**Screening crystals that contain chlorine by minimum direct gap**

Target: minimum direct gap of 3.21 eV ± 0.10 eV among 10 crystals that contain chlorine. Candidates are calculated one by one with HSE06@PBE in GPAW. The crystal structures had been relaxed with PBE+D3(BJ) before these calculations. Known mean atomic mass of each candidate:

```
candidate,structure,mean atomic mass (u)
In2BrClO2,Pmm2,63
CdHg3Cl8,P-42m,83
Zr2BrN2Cl,Pmm2,54
Mg2BrCl3,P3m1,39
TaInCl8,P2,58
Ga2Te2ICl,P2/m,93
BeCl2,CdI2 type,27
HfCl2F2,Cmmm,57
YTaBr2Cl6,P1,64
SnCl4,P2/c,52
```

For crystals that contain chlorine, earlier results link mean atomic mass and minimum direct gap: where the mean atomic mass is higher, the minimum direct gap is mostly smaller. This sets the order of the search.

The first candidate is Ga2Te2ICl. Its minimum direct gap comes out as 2.39 eV. Too low, so a crystal with a lower mean atomic mass is next: CdHg3Cl8 (mean atomic mass 83 u). It gives 3.10 eV. To bring the value up, YTaBr2Cl6 is chosen for its lower mean atomic mass (64 u). Result: 3.09 eV. YTaBr2Cl6 went the wrong way despite its mean atomic mass, so the mean atomic mass alone does not decide. Continuing. To bring the value up, In2BrClO2 is chosen for its lower mean atomic mass (63 u). Result: 3.26 eV. This crystal is the one that was looked for, and the search ends.